Tuning the band gap of BN (zinc blende) by biaxial strain in the (001) plane

At what biaxial strain in the (001) plane does BN (zinc blende) attain a band gap of 9.90 eV, to within 0.01 eV? Calculations with GFN1-xTB in tblite are used to answer this. Within this study, a crystal can be evaluated at -2.4, -1.6, -0.8 and 0 % only.

The search begins at −0.8 %, where the result is 9.81 eV. The value is too low. Since one run alone does not indicate the direction, a further calculation is performed at −1.6 %. It yields 9.86 eV. A linear estimate from the two latest runs gives approximately −2.24 %. The nearest available setting is −2.4 %, where the result is 9.90 eV. This agrees with the target of 9.90 eV within the tolerance, and the search ends after three runs.